### The density of CoPd (Pmma) as a function of biaxial strain in the (001) plane

For CoPd (Pmma), we seek the biaxial strain in the (001) plane at which the density equals 11.00 g/cm³ within 0.03 g/cm³, using PBEsol calculations in VASP. For reference, the available settings are -3, -1.5, 0, +1.5 and +3 %, and no others.

Starting at +1.5 %, the calculation gives 10.66 g/cm³.
So far the result is too low, and stretching a crystal usually lowers its density. The search therefore continues with -1.5 %, and the value becomes 11.01 g/cm³.
This falls within the tolerance, so the search is complete.